Among 13 crystals of space group Pm, one with a formation energy of -0.27 eV/atom, within 0.04 eV/atom, is sought. The formation energy is obtained with MACE-MPA-0+D3(BJ) in MACE 0.3.16, one candidate per run. For each candidate, the mean nearest-neighbour distance from earlier calculations is given below.

| candidate | mean nearest-neighbour distance (Å) |
|---|---|
| GaIn3Se4 | 2.5951 |
| In4Te2SeS | 2.6641 |
| Al2GaBSb4 | 2.4770 |
| Ba2C2S2IN2Cl | 2.0385 |
| ZnAl2SiN4 | 1.8121 |
| Al2GaIn2P5 | 2.4051 |
| W2Mo2TeSe7 | 2.5444 |
| Al2Ga2Sb3P | 2.5066 |
| ZnAl2SnN4 | 1.9308 |
| ZnAl2GeN4 | 1.8793 |
| GaIn3P4 | 2.4640 |
| Al4Ga2In2Te3Se5 | 2.5169 |
| Cd2Hg6Te6SeS | 2.7158 |

For crystals of space group Pm, earlier results link a larger mean nearest-neighbour distance with a higher formation energy in most cases. Candidates are picked on that basis.

Starting with Al2GaIn2P5, the result is -0.37 eV/atom.

The result is too low, so the next candidate has a larger mean nearest-neighbour distance: Al2Ga2Sb3P, at 2.5066 Å. It gives -0.16 eV/atom.

Joining the two most recent results by a straight line indicates a mean nearest-neighbour distance of about 2.4534 Å. Among those left, GaIn3P4 (2.4640 Å) lies nearest and gives -0.22 eV/atom.

The search ends without a match. Judging from the results so far and the rule guiding the search, the wanted crystal should have a mean nearest-neighbour distance between 2.4051 Å and 2.4640 Å, but none of the remaining candidates falls in that range. The closest result was that of GaIn3P4, at -0.22 eV/atom.